The aim is the share of Cu replaced by Ag giving Cu2HgSnTe4 (Fmm2) a band gap of 0.517 eV, within 0.003 eV, found by HSE12 calculations in VASP. All structures are those obtained by prior relaxation with PBEsol. Values exist only at 0, 25, 50, 75 and 100 %, with no intermediate settings.

The search starts at 25 %, with 0.607 eV. The value is too high, and one run does not show which way to go, so 50 % is tried next: 0.553 eV. A straight line through the last two runs reaches the target at about 67 %, and the nearest available setting, 75 %, gives 0.523 eV. Continuing in the same direction to 100 % gives 0.516 eV. This is within the tolerance of the target, and the search ends. The exact target of 0.517 eV corresponds, by interpolation, to about 96.4 %.